# Searching crystals of space group Cmmm that contain fluorine for a wanted lattice parameter b

Which of these 8 crystals of space group Cmmm that contain fluorine has a lattice parameter b of 8.325 Å, within 0.070 Å? The lattice parameter b is calculated with r2SCAN in the unnamed code, one candidate at a time. The mean atomic mass is already known for every candidate and is listed below.

```
candidate  mean atomic mass (u)
FeNiF4                     31.8
MgFeF4                     26.0
Mo2P3F3                    42.7
InBiF4                     66.6
KBiF4                      54.0
CuBiF4                     58.1
AuBiF4                     80.3
AgBiF4                     65.5
```

Earlier results for crystals of space group Cmmm that contain fluorine show that those with a higher mean atomic mass mostly have a larger lattice parameter b. This helps decide which candidate to try next. Starting with CuBiF4, we get 7.150 Å. That is too low, so next comes a crystal with a higher mean atomic mass: AuBiF4, at 80.3 u. It gives 8.306 Å. This is the crystal the search was after, found after two runs.